# Finding the biaxial strain in the (001) plane that gives Sr2ZrSnO6 (I4/m) a target minimum direct gap

The task is to find the biaxial strain in the (001) plane at which Sr2ZrSnO6 (I4/m) has a minimum direct gap of 4.02 eV, within 0.01 eV. Calculations with PBEsol in VASP provide the answer. You can run the calculation only at -0.75, 0, +0.75 and +1.5 %.

The first run, at 0 %, gives 4.09 eV. That is too high, and one run does not show which way to go, so the second run uses -0.75 %. It gives 4.16 eV. The last two runs, joined by a straight line, suggest about +0.75 %. The closest available choice is +0.75 %, and it yields 4.02 eV. That meets the target within the tolerance. The search ends here, after three runs.